Searching crystals of three elements for a chosen band gap

The target is a band gap of 2.198 eV, within 0.100 eV, and the candidates are 11 crystals of three elements. Calculations with PBE0 in PySCF are run for one of them at a time. For the structures themselves we relied on a previous relaxation with PBEsol.

The mean atomic mass is already known for each candidate, as listed below.

```
candidate     structure  mean atomic mass (u)
Hg2TeSe            P3m1                 151.9
Al2InSb3           Imm2                  89.0
HfNiSn     half-Heusler                 118.6
GaCuTe2           I-42d                  97.1
GaAlP2            P-4m2                  39.7
HfSiC2           P6_3mc                  57.6
GaBN2              P3m1                  27.1
Ga2BiAs           P-4m2                 105.8
In4Sb3As          P-43m                 112.4
Ca2AsI             P3m1                  70.5
Si3SnC4            P3m1                  31.4
```

We are guided by earlier results for crystals of three elements, in which those with a higher mean atomic mass mostly show a smaller band gap.

For GaAlP2, the first candidate, the band gap is 3.015 eV.

That is too high, so we turn to a crystal with a higher mean atomic mass: HfSiC2, whose mean atomic mass is 57.6 u. It gives 2.573 eV.

A straight line through the last two results puts the target at a mean atomic mass of about 72.8 u. Of the remaining candidates, Ca2AsI comes nearest (70.5 u), and it gives 3.506 eV.

The result for Ca2AsI went against the rule of thumb, away from the target. This shows the mean atomic mass is not the whole story, and the search continues. We are above the target, so we move to a higher mean atomic mass and take GaCuTe2 (97.1 u). The result is 1.735 eV.

If we draw a straight line through the last two results, the target falls at a mean atomic mass of roughly 90.1 u. The closest candidate left is Al2InSb3, at 89.0 u, which yields 2.135 eV.

The search is complete after five runs, since this crystal meets the requirement.